This search covers 9 crystals that contain selenium. The target is an effective hole mass of 0.540 mₑ, within 0.020 mₑ, and each candidate gets its own rSCAN run in GPAW. All crystal structures had been relaxed with r2SCAN before these calculations.

The table lists the band gap of each candidate from earlier calculations.

```
candidate            band gap (eV)
Al4Cu2AsPSe4 (C222)          1.215
LiScSe2 (I4_1/amd)           1.249
ZnIn2Te2Se2 (Fmm2)           0.804
TaCu3SeS3 (R3m)              1.973
Cs3AuSe (P6_3/mmc)           2.027
Al2CuAsSe2 (I-4m2)           1.128
Ga2CdSe4 (I-4)               1.925
NbCu3Se2S2 (Cmm2)            1.611
Mg2ZnCdSe4 (Cm)              1.961
```

Earlier results show a trend for crystals that contain selenium. A larger band gap usually comes with a larger effective hole mass. We choose candidates with this in mind.

We calculate Mg2ZnCdSe4 first and get 0.390 mₑ. Too low. Next is Cs3AuSe, whose band gap is larger, at 2.027 eV. The result is 3.083 mₑ. Since the result is too high, the next candidate has a smaller band gap: TaCu3SeS3, at 1.973 eV, giving 0.752 mₑ. The search ends without a match. The results so far and the search rule point to a band gap between 1.961 eV and 1.973 eV. No untried candidate lies in that range. The closest result was for Mg2ZnCdSe4, at 0.390 mₑ.